Finding the biaxial strain in the (11-20) plane that gives KNbO3 (R3m) a chosen density

Target: a density of 4.544 g/cm³ for KNbO3 (R3m), within 0.010 g/cm³, reached by adjusting the biaxial strain in the (11-20) plane. Method: r2SCAN+D3(BJ), in the unnamed plane-wave code. Calculations are available only at the following settings: -2, -1, 0, +1 and +2 %.

Starting at 0 %, the result is 4.647 g/cm³.

Because stretching a crystal usually lowers its density, a result that is too high tells us which side to search next. The protocol takes +2 % and obtains 4.520 g/cm³.

Since the results at 0 % and +2 % bracket the target, +1 % is chosen in between and yields 4.584 g/cm³.

The target of 4.544 g/cm³ lies between the results for +1 % and +2 %, which are neighbouring settings, but neither result is within the tolerance. The closest is +2 %, with 4.520 g/cm³. A straight line between the two results reaches the target at about +1.6 %.